## Search among crystals that contain niobium for a target density

The target was a density of 7.572 g/cm³, within 0.200 g/cm³, among 12 crystals that contain niobium. Calculations used PET-OMAD-S in UPET, one candidate at a time. The candidates and their known mean atomic masses are listed below.

| candidate | structure | mean atomic mass (u) |
|---|---|---|
| KNbO3 | P4mm | 36.0 |
| TaNb2N3 | Cm | 68.1 |
| Nb2Pb2O7 | Fd-3m | 64.7 |
| Nb2CN | Amm2 | 53.0 |
| Ba2CaNb3O9 | Cmmm | 49.2 |
| Nb4N3 | I4/mmm | 59.1 |
| Ti2TaNbN4 | P2/m | 53.2 |
| NbSiC2 | P-3m1 | 36.3 |
| Ta5NbRu6 | C2/m | 133.7 |
| NbVSi | P3m1 | 57.3 |
| ZrNb3Si4 | Pmm2 | 60.3 |
| TiNb4VN6 | Pmm2 | 46.2 |

Among crystals that contain niobium, a higher mean atomic mass had mostly gone with a higher density in earlier results. The search used this as a guide, within crystals that contain niobium only.

The first candidate was NbSiC2, with a calculated density of 5.166 g/cm³.

Too low. A higher mean atomic mass was sought, and Nb4N3, at 59.1 u, gave 8.405 g/cm³.

The last two results, joined by a straight line, pointed to a mean atomic mass of about 53.2 u. Among the remaining crystals, Ti2TaNbN4 was closest at 53.2 u, giving 8.909 g/cm³.

The rule of thumb failed for Ti2TaNbN4, whose result lay further from the target. The mean atomic mass was therefore not the whole story, and the search proceeded. Since the value exceeded the target, TiNb4VN6 was chosen for its lower mean atomic mass of 46.2 u. Its result was 7.643 g/cm³.

This was the crystal sought, and the search for 7.572 g/cm³ ended after four runs.